# Identification of a crystal with a specified band gap among crystals that contain aluminium

Which of 11 crystals that contain aluminium has a band gap of 4.1 eV, within 0.2 eV? Candidates were calculated one at a time using PBE+D3(BJ) in Quantum ESPRESSO. The crystal structures had been relaxed with PBE beforehand. The candidates and their known mean atomic mass were as follows.

| candidate | structure | mean atomic mass (u) |
|---|---|---|
| AlB2N3 | Cmc2_1 | 15 |
| GaAlP2 | R3m | 40 |
| GaAlN2 | Pmn2_1 | 31 |
| Al5P4N | Imm2 | 27 |
| Al2InN3 | Immm | 35 |
| AlInSbP | Pmm2 | 74 |
| AlN | wurtzite | 20 |
| Al3GaSb2P2 | P-4m2 | 57 |
| AlInO3 | R3m | 38 |
| AlGaIn3Sb5 | Cm | 105 |
| AlIn | Fd-3m | 71 |

The choice was guided by earlier results for crystals that contain aluminium, among which a higher mean atomic mass mostly went with a smaller band gap.

Run one was done for AlGaIn3Sb5 and gave 0.0 eV. Since the value fell short of the target, GaAlN2 was chosen for its lower mean atomic mass of 31 u. The result was 2.8 eV. The value was below the target. AlB2N3 followed, with a lower mean atomic mass of 15 u, and yielded 4.1 eV. This crystal fulfilled the target, 4.1 eV, and the search ended after three runs.